Using LDA in GPAW, we determined the strain along [0001] under uniaxial stress required for the density of MoC (WC type) to equal 9.06 g/cm³ within 0.01 g/cm³. Runs are available at -1, -0.5, 0, +0.5 and +1 % and at no other settings.

The first run was performed at +1 % and gave 8.96 g/cm³. The current result was too low, and given that stretching a crystal usually lowers its density, the appropriate next setting was 0 %. This run returned 9.01 g/cm³. The last two results, joined by a straight line, point to about -1.00 %. A calculation at the nearest available setting, -1 %, gave 9.06 g/cm³. This meets the target: at -1 %, the value is 9.06 g/cm³, reached after three runs.

For reference, the runs described above are summarised below in chronological order.

```
strain (%)  density (g/cm³)
1                      8.96
0                      9.01
-1                     9.06
```